Target: a volume per atom of 29.16 Å³ for ZnTe (wurtzite), within 0.06 Å³. Setting: biaxial strain in the (0001) plane. Method: Stillinger-Weber in LAMMPS. Calculations are available only at -1.2, 0, +1.2 and +2.4 %.

We start at 0 %. This gives 28.39 Å³. So far the value is too low. The next setting is +2.4 %, chosen because stretching a crystal usually gives it more volume. It gives 29.14 Å³. The tolerance is met, and the search ends here.